Which biaxial strain in the (10-10) plane gives MgZnSe2 (R3m) the volume per atom we want

Goal: find the biaxial strain in the (10-10) plane at which the volume per atom of MgZnSe2 (R3m) is 24.49 Å³, give or take 0.03 Å³. The calculations are done with PET-MAD-S 1.6+D3(BJ) in UPET 0.3.1. The available settings are 0, +0.8, +1.6 and +2.4 %, and no others can be run.

The first run, at 0 %, gives 24.06 Å³. The value so far is too low. Since stretching a crystal usually gives it more volume, the next setting to try is +1.6 %, and it gives 24.50 Å³. This is close enough to the target of 24.49 Å³, which ends the search after two runs. An interpolation between the runs puts exactly 24.49 Å³ at roughly +1.564 %.